This section looks for an ionisation energy of 5.392 eV among 8 films with (010) faces that contain carbon, with a tolerance of 0.030 eV. Calculations use PBE in CP2K and are done one by one. Earlier calculations provide the band gap for all candidates. They are listed here.

```
candidate	crystal structure	film	band gap (eV)
Si5SnC2(010)	Cm	3.6 Å	0.852
KYC4(010)	C2/m	9.7 Å	2.434
Si2Ge2SnC(010)	Cm	7.4 Å	0.300
LiBC5(010)	Amm2	11.5 Å	0.324
Ag4GeCS6(010)	Cm	11.8 Å	0.710
Si3GeC4(010)	Cm	7.1 Å	0.331
PbCO3(010)	Pnma	7.9 Å	3.475
Si2GeC(010)	Cm	3.4 Å	0.861
```

Earlier results for films with (010) faces that contain carbon show that those with a larger band gap mostly have a higher ionisation energy. This guides the choice.

First candidate: Si2GeC(010). Result: 5.001 eV.

The value is below the target, so we pick a larger band gap. KYC4(010) has 2.434 eV and gives 5.373 eV.

This is the crystal sought. The search ends after two runs.